At which biaxial strain in the (111) plane does the in-plane stress of ZnS (zinc blende) reach -1.5 GPa, within 0.2 GPa? Calculations with PET-OMat-S in UPET 0.3.1 answer this. Only the values -1, -0.5, +0.5 and +1 % can be sampled in the calculations.

The starting point is +0.5 %. It gives 0.7 GPa. The last value was too high. It is known that more stretching needs more tensile stress. This points to -0.5 % as the next setting. The run gave -0.7 GPa.

A linear estimate from the last two runs puts the target near -1.07 %. The closest setting is -1 %. It gives -1.5 GPa. This value is close enough to the target. The search is complete after three runs.

The runs are collected in the table that follows, in the order they were carried out.

| strain (%) | in-plane stress (GPa) |
|---|---|
| 0.5 | 0.7 |
| -0.5 | -0.7 |
| -1 | -1.5 |